The question is at which biaxial strain in the (100) plane the minimum optical phonon frequency of Zr2CN (P4/mmm) reaches 200 cm⁻¹, within 1 cm⁻¹. Calculations with PBE in CP2K 2026.2 answer it. Runs can be carried out at -1.5, 0, +1.5 and +3 % and at no other settings.

The first setting tried is 0 %. The calculation gives 209 cm⁻¹. This is too high. With one run, the right direction is unknown. The second run uses +1.5 %. Its result is 200 cm⁻¹. That meets the target of 200 cm⁻¹. No further runs are needed.